For InCuAg2Au (R3m), the pressure is varied until the lattice parameter c is 33.3903 Å within 0.0200 Å. Each run is an r2SCAN calculation in VASP. Runs are possible only at 0, 2, 4 and 6 GPa.

Run one is at 0 GPa and gives 33.5191 Å. Current result too high, and pressure usually shortens the lattice parameters, so the search moves to 4 GPa. Result: 33.2929 Å. Drawing a straight line through the last two results puts the target near 2.3 GPa. Next run at 2 GPa, the nearest available, gives 33.4040 Å. This is within the tolerance, so the search ends.